# Matching a required effective electron mass among crystals that contain gallium

Task: find which of 12 crystals that contain gallium has an effective electron mass of 0.206 mₑ, within 0.020 mₑ. Effective electron mass is calculated one candidate at a time with r2SCAN in the unnamed code.

The table lists the minimum direct gap of every candidate, taken from earlier calculations.

| candidate | structure | minimum direct gap (eV) |
|---|---|---|
| GaInO3 | R-3c | 2.182 |
| LuAl2GaO6 | R3 | 5.204 |
| GaIn4As2P3 | I-4m2 | 0.690 |
| AlGaS5 | I-4 | 2.448 |
| Al3Ga2InP6 | P31m | 2.079 |
| LuGaO3 | R-3c | 4.657 |
| Lu3GaO6 | R3 | 4.482 |
| Mg2GaAgTe4 | I-42m | 1.730 |
| Y2ScGaN4 | R3m | 1.772 |
| AlGa3Sb3P | Pmm2 | 0.531 |
| AlGaCu2O4 | R-3m | 2.647 |
| AlGa2InP4 | Amm2 | 1.728 |

Earlier results for crystals that contain gallium show that those with a larger minimum direct gap mostly have a larger effective electron mass. This guides the choice of the next candidate. Starting with AlGaCu2O4, the calculated effective electron mass is 0.569 mₑ. The value is too high. AlGa3Sb3P, whose minimum direct gap is smaller at 0.531 eV, gives 0.149 mₑ. From a straight line through the last two points, the target lies at a minimum direct gap of roughly 0.818 eV. GaIn4As2P3, with 0.690 eV, comes closest and gives 0.052 mₑ. For GaIn4As2P3, the result departs from the target despite its minimum direct gap. The search goes on. To raise the value, Al3Ga2InP6 (minimum direct gap 2.079 eV, so larger) is tried: 0.314 mₑ. A straight line through the last two results puts the target at a minimum direct gap of about 1.506 eV. Closest among those left is AlGa2InP4 (1.728 eV), which gives 0.206 mₑ. That meets the target within the tolerance. This crystal is the one sought, and the search ends here.